**Determination of the biaxial strain in the (0001) plane required for a target density in Cr2WMoN4 (P3m1)**

Calculations at the SevenNet-l3i5 level with SevenNet were used to find the biaxial strain in the (0001) plane for which the density of Cr2WMoN4 (P3m1) equals 9.90 g/cm³ to within 0.02 g/cm³. Only the settings -3, -2, -1 and 0 % could be sampled in the calculations.

The first calculation, performed at −2 %, yielded 10.05 g/cm³. The value obtained so far was too high. Since stretching a crystal usually lowers its density, the search moved to 0 %, which gave 9.76 g/cm³. A linear estimate based on the last two results places the target near −1.0 %. The closest available setting is −1 %, at which 9.91 g/cm³ was obtained. The deviation from the target of 9.90 g/cm³ is smaller than the tolerance, and the search was stopped at this point.